At which pressure does the elastic constant C11 of VZn3 (Cu3Au type) reach 249.8 GPa, within 2.0 GPa? Calculations with PBEsol in VASP answer this. The search is limited to the settings 0, 2, 4 and 8 GPa, since runs are possible there and nowhere else.

Starting at 0 GPa, the calculation gives 201.1 GPa.

The first run used a setting at one end of the range, and its result was too low. Only settings on one side of it remain. The next run uses 2 GPa and gives 213.6 GPa.

A straight line through the last two runs reaches the target at about 7.8 GPa. The nearest available setting is 8 GPa, which gives 248.7 GPa.

This is within the tolerance, and the search ends after three runs.